Target mean nearest-neighbour distance for Bi2SeO2 (I4/mmm): a search over share of Bi replaced by Sc

I search for the share of Bi replaced by Sc that brings the mean nearest-neighbour distance of Bi2SeO2 (I4/mmm) to 2.358 Å ± 0.010 Å, calculating with PBE in CP2K. The settings I can compute are limited to 0, 25, 50, 75 and 100 %.

At 75 %, the result is 2.311 Å. That is too low, and one run does not show which way to go, so I try 100 %. It gives 2.296 Å.

The value moved away from the target, so I go the other way, to 50 %. It gives 2.352 Å. The value is close enough to 2.358 Å, so I end the search after three runs.